Which of 15 crystals of space group C2 has a formation energy of -2.6144 eV/atom, within 0.1000 eV/atom? The formation energy is calculated with PBE in the unnamed plane-wave code, one candidate at a time. The table below lists the volume per atom for each candidate, taken from earlier calculations.

| candidate | volume per atom (Å³) |
|---|---|
| PdPt5Si3 | 15.8 |
| ScB3O6 | 11.9 |
| LaScSi2O7 | 13.1 |
| YSc4InN6 | 12.3 |
| AlInHgTe2Se2 | 32.0 |
| Ta4AsP3 | 16.3 |
| AlInHgSe2S2 | 26.7 |
| Ga3In2Sb5 | 32.5 |
| AuB3O6 | 12.4 |
| Zr2GeO6 | 21.7 |
| V2ZnCdO7 | 13.5 |
| ZrHf2CN2 | 12.2 |
| ZnHg2Te3 | 31.8 |
| Y2Sc3AlN6 | 12.2 |
| Si4Se7S | 27.0 |

The choice is guided by earlier results for crystals of space group C2: in these, a larger volume per atom mostly accompanies a higher formation energy. The first candidate is PdPt5Si3, whose formation energy comes out as -0.7093 eV/atom. This is too high, so a crystal with a smaller volume per atom is taken next: ScB3O6, whose volume per atom is 11.9 Å³. It gives -2.6861 eV/atom. This lies within the tolerance of the target, and the crystal is the one looked for. The search ends after two runs.